Searching crystals that contain iron for a target density of states near the Fermi level

Which of 16 crystals that contain iron has a density of states near the Fermi level of 0.524 states/eV per atom, to within 0.030 states/eV per atom? Calculations with PBE in CP2K, one candidate at a time, answer this.

Below, each candidate is listed with its known mean atomic mass.

```
candidate           mean atomic mass (u)
CaLaFe2O6 (Fm-3m)                     39
FeRu2Sn (Heusler)                     94
Fe3RuN (C2)                           57
HfNbFe4 (F-43m)                       82
Na2FeCoAs2 (P-4m2)                    52
Fe6SiGe (P4/mmm)                      54
FePdB2 (I-4m2)                        46
GaFe2N3 (Imm2)                        37
MnFeAs2O6 (Cm)                        36
FeNiB (Fmmm)                          42
Fe7Ni (P4/mmm)                        56
KFe2As2 (I4/mmm)                      60
BaCaFe2O6 (P4/mmm)                    39
GaFe3N (Pm-3m)                        50
Fe7Co (Im-3m)                         56
CaFeCoAs2 (I-4m2)                     61
```

The choice is guided by earlier results for crystals that contain iron, in which candidates with a higher mean atomic mass mostly have a higher density of states near the Fermi level.

For GaFe3N, the first candidate, the calculated density of states near the Fermi level is 0.565 states/eV per atom.

The result is too high. Choosing a lower mean atomic mass, we take FePdB2, whose mean atomic mass is 46 u, and get 0.553 states/eV per atom.

This crystal is the one sought, which ends the search after two runs.